## Finding a target ionisation energy among films that contain oxygen

I looked for a crystal with an ionisation energy of 6.303 eV, within 0.100 eV, among 13 films that contain oxygen, working through them one at a time with PBEsol in VASP 6.6.1. The table below lists the mean nearest-neighbour distance of each candidate, taken from earlier calculations.

| candidate | crystal structure | film | mean nearest-neighbour distance (Å) |
|---|---|---|---|
| ScTaO4(001) | P2_1 | 10.3 Å | 1.988 |
| Sr2TiSnO6(100) | I4/m | 5.6 Å | 2.006 |
| Sr2MgWO6(100) | I4/m | 8.3 Å | 1.985 |
| InGaZnO4(11-20) | R3m | 5.0 Å | 1.936 |
| HfGeO4(010) | P2_1/m | 5.8 Å | 1.805 |
| ZnWO4(010) | P2/c | 11.4 Å | 1.868 |
| TiGeO4(100) | I-4m2 | 5.6 Å | 1.825 |
| RbSO2F(001) | P2_1/m | 13.6 Å | 1.829 |
| Hf3Se2O4(101) | – | 9 Å, Se at the surface | 2.268 |
| BaO(001) | rock salt | 11.2 Å | 2.583 |
| MnWO4(001) | P2/c | 10.0 Å | 1.862 |
| Al2O3(0001) | R-3c | 6.5 Å | 1.783 |
| SiO2(0001) | P3_121 | 7.3 Å | 1.588 |

Among films that contain oxygen, a larger mean nearest-neighbour distance has mostly gone with a lower ionisation energy in earlier results, which helped decide which candidate to try.

To begin with I took MnWO4(001), which gave 5.326 eV. Since the result was below the target, I moved to Al2O3(0001), with a smaller mean nearest-neighbour distance of 1.783 Å, and got 7.028 eV. From a straight line through the last two results I estimated a mean nearest-neighbour distance of about 1.817 Å, and TiGeO4(100), at 1.825 Å, was the closest one still untried. Its result was 6.780 eV. This was too high, which called for a larger mean nearest-neighbour distance. I chose RbSO2F(001) at 1.829 Å, and the result was 6.291 eV. This is therefore the crystal the search was meant to find, reached after four runs.